The lattice parameter a of YB2 (P6/mmm) should come to 3.2435 Å, within 0.0040 Å. The pressure that achieves this is sought with PET-OMAD-S in UPET. The available settings are 0, 4, 8 and 12 GPa, and nothing in between can be run.

A first calculation at 12 GPa returns 3.2005 Å.

Because pressure usually shortens the lattice parameters, a value that is too low calls for a move toward 4 GPa. There the result is 3.2461 Å. That is within the tolerance of the target, so the search ends.